The task is to find the pressure at which NaN3 (C2/m) has a density of 2.03 g/cm³, to within 0.02 g/cm³. Calculations with PET-OMat-S, performed in UPET, provide the answer. Each run must use one of the following settings: 0, 1.5, 3, 4.5 and 6 GPa.

Starting at 0 GPa, the value comes out as 1.79 g/cm³. Because the current value is too low and pressure raises the density, the setting is moved accordingly. The run at 1.5 GPa gives 1.92 g/cm³. According to a straight line through the last two points, the target lies at roughly 2.8 GPa. At 3 GPa, the nearest available setting, the value is 2.04 g/cm³. With this value the target of 2.03 g/cm³ is met within the tolerance, and the search is finished.